### Finding the strain along [001] under uniaxial stress at which NbCoCu (Imma) reaches a wanted transverse strain

Problem: at which strain along [001] under uniaxial stress does the transverse strain of NbCoCu (Imma) reach 0.470 %, within 0.080 %? I answer this with PET-OMat-S calculations in UPET 0.3.1. The settings available to me are -2.4, -1.2, +1.2 and +2.4 %, and nothing in between.

At +1.2 % I obtain -0.390 %. So far the value is too low. From physics, a crystal that is stretched in one direction usually shrinks across it. I therefore continue with -2.4 %, and the result is 0.909 %. A straight line through the last two runs reaches the target at about -1.2 %. The nearest available setting is -1.2 %, which gives 0.439 %. With this I have met the target of 0.470 % after three runs.

All runs from the steps above are listed below in the order I made them.

```
strain (%)  transverse strain (%)
1.2                        -0.390
-2.4                        0.909
-1.2                        0.439
```